The task here is to find the share of La replaced by Y that brings the volume per atom of LaIO (P4/nmm) to 23.91 Å³, with a tolerance of 0.10 Å³. The answer comes from calculations with PBE+D3(BJ) using the unnamed code. Calculations are available only at the following settings: 0, 25, 50, 75 and 100 %.

The search begins at 50 %, where the result is 24.65 Å³. This lies above the target. To learn which way the value moves, we add a run at 0 %, and it gives 25.72 Å³. A straight line through the last two runs reaches the target at about 85 %. The nearest available setting is 75 %, which gives 23.97 Å³. That is close enough to 23.91 Å³, and the search stops after three runs.

All the runs discussed so far appear in the table below, listed in the order they were done.

```
share replaced (%)  volume per atom (Å³)
50                                 24.65
0                                  25.72
75                                 23.97
```